Calculations with SevenNet-0 in SevenNet, one candidate at a time, are used to find which of 9 crystals of space group R-3m has a formation energy of -2.0390 eV/atom, allowing 0.0800 eV/atom. The following table gives the known mean atomic mass for every candidate.

```
candidate,mean atomic mass (u)
RhRu,102.0
Au2IO3,94.8
GaCuF4,34.9
Nb2CN,53.0
TaNbCN,75.0
Ca2NF,28.3
Au2ClO3,79.6
Hg2SeS,128.1
Au2BrO3,87.0
```

Past results for crystals of space group R-3m suggest that a higher mean atomic mass mostly comes with a higher formation energy. The search leans on that tendency when picking candidates.

The search starts with RhRu, which gives 0.0466 eV/atom. Being too high, the result points towards a lower mean atomic mass, so Ca2NF is tried next. Its mean atomic mass is 28.3 u, and it yields -2.0625 eV/atom. The result sits close enough to the target to settle the matter, and the search ends with this crystal after two runs.